At which share of Te replaced by Se does the lattice parameter b of Cd5HgTe3S3 (Pm) come to 4.3933 Å, within 0.0080 Å? This is determined from PBE calculations carried out in GPAW 26.7.0. Within the present scheme, calculations are possible exclusively at 0, 33.3, 66.7 and 100 %.

The first run, at 66.7 %, gives 4.3388 Å. This is below the target. To establish which way the value changes, a second run is made at 33.3 %, with the result 4.3899 Å. The target, 4.3933 Å, is thus reached within the tolerance after two runs.